## Screening of crystals that contain titanium for a given effective hole mass

The aim was to find which of 11 crystals that contain titanium has an effective hole mass of 0.609 mₑ, within 0.100 mₑ. Candidates were calculated one after another using GLLB-SC in GPAW 26.7.0. Before these calculations, the structures were relaxed with PBEsol, which is a different method.

Previous calculations give the minimum direct gap of all candidates. They are summarised in the table that follows.

```
candidate       structure  minimum direct gap (eV)
TiO2                 C2/m                    5.198
MgTi2GeO6              R3                    2.977
HfTiO4               Cmmm                    4.371
TiCu4S4             I-42m                    2.900
Ti4PdPt3Ge4         P-43m                    1.239
LiTi2BiO6              R3                    4.453
Sr2TiPbO6            P4mm                    2.764
TiO2               P2_1/c                    4.273
TiSnS4                I-4                    2.313
TiPdSn       half-Heusler                    1.401
Ti4PdPt3Sn4         P-43m                    0.950
```

The search is guided by a trend seen in earlier results for crystals that contain titanium. In these, a larger minimum direct gap is mostly accompanied by a larger effective hole mass.

We started with LiTi2BiO6, which gave 2.171 mₑ. The last result exceeded the target. We therefore moved to a smaller minimum direct gap and calculated TiSnS4 (2.313 eV), obtaining 0.882 mₑ. A straight line through the last two results puts the target at a minimum direct gap of about 1.860 eV. Of the remaining candidates, TiPdSn comes nearest, at 1.401 eV, and it gave 0.653 mₑ. It is therefore the crystal that was looked for. The search required three runs.